## Searching films that contain cadmium for a target ionisation energy

One at a time, 13 films that contain cadmium are calculated with PBE in Quantum ESPRESSO 7.5 until one gives an ionisation energy of 5.97 eV within 0.03 eV.

The table below lists the mean nearest-neighbour distance of each candidate, known from earlier calculations.

```
candidate         crystal structure    film  mean nearest-neighbour distance (Å)
AlInCdO4(11-20)                 R3m   8.4 Å                                 1.99
CdHgSeS(11-20)                  R3m   8.6 Å                                 2.56
ZnCd2Te3(11-20)                P3m1   6.8 Å                                 2.73
HgCdSe2(11-20)                 P3m1   6.6 Å                                 2.63
Cd4HgTe5(100)                  Imm2   7.0 Å                                 2.82
Cd6Te5Se(10-10)                P31m  20.8 Å                                 2.78
BeCdHgTe3(11-20)               P3m1   4.5 Å                                 2.59
Zn2CdHgS4(11-20)               P3m1   6.0 Å                                 2.37
ZnCdBrN(11-20)                  R3m   3.5 Å                                 2.18
CdF2(110)                  fluorite   7.7 Å                                 2.31
MgZnCdTe3(11-20)               P3m1   9.1 Å                                 2.71
ZnCdHgTe3(010)                   Cm   4.6 Å                                 2.68
CdS(110)                zinc blende  10.5 Å                                 2.52
```

The choice of candidates relies on a trend from earlier results for films that contain cadmium: a larger mean nearest-neighbour distance mostly goes with a lower ionisation energy.

1. For BeCdHgTe3(11-20), the first candidate, the calculated ionisation energy is 5.43 eV.
2. Next is CdF2(110), whose mean nearest-neighbour distance of 2.31 Å is smaller. Its result is 7.45 eV.
3. Linear estimation from the latest pair suggests a mean nearest-neighbour distance near 2.52 Å, so CdS(110) (2.52 Å) is next, yielding 5.97 eV.

This crystal is the one sought, and the search ends after three runs.